Worked example: tuning the uniaxial stress of MgZnO2 (P4/mmm) through the strain along [110] under uniaxial stress

For MgZnO2 (P4/mmm), we look for the strain along [110] under uniaxial stress at which the uniaxial stress comes to 2.838 GPa, allowing a deviation of 0.600 GPa. Each run uses PBEsol in VASP. Calculations are available only at the following settings: -3, -1.5, +1.5 and +3 %.

The first run, at −1.5 %, gives −3.244 GPa.

Recall that more stretching needs more tensile stress. The value so far being too low, the next run takes +1.5 %, and the result is 2.743 GPa.

We have reached the target of 2.838 GPa within the tolerance, so we stop.